Which of 9 crystals that contain germanium reaches a band gap of 2.5 eV, within 0.1 eV, is settled by calculation. With HSE06@PBE in GPAW, the candidates are treated one at a time. The crystal structures had been relaxed beforehand with another method, r2SCAN.

The following table lists the known mean atomic mass of every candidate.

| candidate | mean atomic mass (u) |
|---|---|
| Ge2SnS2O4 (P1) | 43.57 |
| Ge3N4 (Fd-3m) | 39.13 |
| GeSnO4 (Pmmm) | 42.56 |
| Si3GeO8 (C2) | 23.74 |
| CdGeO3 (R-3c) | 46.61 |
| ZrGe2SnO6 (Fm-3m) | 45.12 |
| K6Au2Si3Ge5 (Pm) | 67.25 |
| SiGe (Pmma) | 50.36 |
| SiGe2SnO8 (C2/c) | 35.00 |

The choice is guided by what earlier results show for crystals that contain germanium: a higher mean atomic mass usually comes with a smaller band gap. The first candidate is K6Au2Si3Ge5, whose band gap comes out as 1.1 eV. Too low. Following the rule of thumb, we choose SiGe, whose mean atomic mass of 50.36 u is lower, and find 0.9 eV. Against expectation, SiGe ends up further from the target. The mean atomic mass is a guide, not a law, and the search continues. To bring the value up, we move to a lower mean atomic mass and take Ge3N4, at 39.13 u. The calculation gives 3.3 eV. Joining the last two results by a straight line, we expect the target at a mean atomic mass of about 42.87 u. Among those left, GeSnO4 (42.56 u) is nearest and gives 2.6 eV. The result meets the target of 2.5 eV within the tolerance, and this crystal is the one sought.